Which biaxial strain in the (0001) plane gives Si7Ge (R3m) the wanted volume per atom

The target is a volume per atom of 20.09 Å³ for Si7Ge (R3m), with a tolerance of 0.03 Å³. The setting varied is biaxial strain in the (0001) plane. Each run is a Tersoff calculation in LAMMPS. Only -2.25, -1.5, -0.75 and 0 % can be used as settings.

Starting at -1.5 % gives a value of 19.89 Å³. The last result was too low. The choice of the next setting follows from the fact that stretching a crystal usually gives it more volume. That setting is 0 %. It yields 20.34 Å³. A straight line through the last two runs reaches the target at about -0.83 %. The nearest available setting is -0.75 %. It gives 20.11 Å³. That is within the allowed distance from 20.09 Å³. The search is complete.